**The electron affinity of films with (010) faces: a targeted search**

Among 15 films with (010) faces, we seek one whose electron affinity equals 3.5 eV within 0.1 eV. The electron affinity is computed with PBEsol in GPAW 26.7.0, for a single candidate per run. We begin from values obtained in earlier calculations. The band gap of each candidate is shown below.

| candidate | crystal structure | film | band gap (eV) |
|---|---|---|---|
| Sr2Ca2H7Cl(010) | – | 14 Å, Cl at the surface | 2.964 |
| NaLiY2Se4(010) | C2/m | 10.1 Å | 1.371 |
| Al2InAs2P(010) | Cm | 4.1 Å | 1.839 |
| SiO2(010) | Pna2_1 | 10.6 Å | 3.807 |
| Ge2SnSe3(010) | Cm | 4.0 Å | 1.030 |
| SiGeAs2O(010) | Cc | 6.3 Å | 0.861 |
| SiGeSn(010) | Cm | 4.2 Å, H-capped | 1.840 |
| KY2AgO4(010) | C2/m | 3.4 Å | 2.151 |
| MgSnO2(010) | P2_1/m | 7.0 Å | 1.726 |
| HfO2(010) | P2_1/c | 10.4 Å | 1.887 |
| Ga3InSbAs3(010) | Cm | 10.4 Å | 0.631 |
| CaMgSi(010) | Pnma | 8.8 Å | 0.296 |
| BaCSNCl(010) | P2_1/m | 4.6 Å | 4.138 |
| Li2ScBiS4(010) | C2/m | 5.7 Å | 0.689 |
| Si4GeSn(010) | Cm | 8.0 Å, H-capped | 1.119 |

Previous results for films with (010) faces suggest a rule we can use here: a larger band gap mostly comes with a smaller electron affinity. We pick candidates accordingly. We begin with SiGeAs2O(010). Result: 4.2 eV. We are above the target and go to a larger band gap: the calculation for MgSnO2(010), with a band gap of 1.726 eV, yields 2.9 eV. From a linear estimate through the two most recent results, the target should lie at a band gap of about 1.327 eV. The next candidate is NaLiY2Se4(010), with 1.371 eV, and it gives 3.3 eV. Linear estimate from the last two points: a band gap of about 1.193 eV. The closest remaining candidate is Si4GeSn(010), at 1.119 eV, and it yields 3.5 eV. Hence this crystal is the one we set out to find, and the search ends.